## Crystals that contain tungsten screened for a target formation energy

Task: among 16 crystals that contain tungsten, find one with a formation energy of -0.183 eV/atom ± 0.040 eV/atom. Candidates are calculated one by one with rVV10 in the unnamed plane-wave code.

For reference, the mean nearest-neighbour distance of each candidate, known from previous calculations, is tabulated here.

| candidate | structure | mean nearest-neighbour distance (Å) |
|---|---|---|
| W2MoS6 | P3m1 | 2.44 |
| ReWTe2S2 | P3m1 | 2.55 |
| WSnTe2Se2 | P3m1 | 2.81 |
| W2SeS3 | P3m1 | 2.46 |
| ReWTe2Se2 | P3m1 | 2.63 |
| W3Te4S2 | P1 | 2.58 |
| WSe2 | R3m | 2.57 |
| WSn2S6 | P-3m1 | 2.56 |
| NbWTe4 | P-6m2 | 2.80 |
| ZrW3Te8 | Pm | 2.81 |
| Ta3WTe6Se2 | P3m1 | 2.76 |
| WSn3Te8 | P-6m2 | 3.03 |
| WTe2 | CdI2 type | 2.78 |
| ZrWSe3S | P3m1 | 2.61 |
| WMo3S8 | P-6m2 | 2.44 |
| ZrWSe3S | P-3m1 | 2.61 |

Earlier results for crystals that contain tungsten show that those with a larger mean nearest-neighbour distance mostly have a higher formation energy. This trend, which holds for crystals that contain tungsten, was used to guide the choice.

First run, W2SeS3: formation energy -0.783 eV/atom. The value falls short of the target. A larger mean nearest-neighbour distance is chosen, that of Ta3WTe6Se2 (2.76 Å), giving -0.261 eV/atom. A straight line through the last two results puts the target at a mean nearest-neighbour distance of about 2.80 Å. Of those left, NbWTe4 comes nearest (2.80 Å) and gives -0.163 eV/atom. The crystal sought is therefore this one. No further candidates were examined.